Among 12 crystals that contain carbon, we look for one with a Young's modulus of 361.3 GPa within 10.0 GPa. PET-OMAD-S calculations in UPET handle one candidate after the other. Earlier calculations supply these values of the formation energy for the candidates:

| candidate | structure | formation energy (eV/atom) |
|---|---|---|
| Ta2PC | P6_3/mmc | -0.8389 |
| TaNbCS | Imm2 | -0.7565 |
| Zr2NbCN2 | I4mm | -1.4169 |
| Ti3VC2N2 | R-3m | -1.3788 |
| Si2Ge3C | Cm | 0.3586 |
| Ti2VCN2 | I4/mmm | -1.4663 |
| Ge7Sn3C2 | Cm | 0.4259 |
| Al4SiC2 | R-3m | 0.0244 |
| Mo6C5 | C2/m | -0.0562 |
| Si5Ge4Sn3C4 | P3m1 | 0.4578 |
| Nb2AsC | P6_3/mmc | -0.7318 |
| Zr5HfC3N3 | Cm | -1.5234 |

This trend holds for crystals that contain carbon in earlier results: as the formation energy gets higher, the Young's modulus mostly gets lower. It guides which candidate comes next. We start with Zr5HfC3N3, whose Young's modulus comes out as 374.1 GPa. The result exceeds the target. We pick Zr2NbCN2, with a higher formation energy of -1.4169 eV/atom, and obtain 365.8 GPa. Zr2NbCN2 meets the target with 365.8 GPa, after two runs.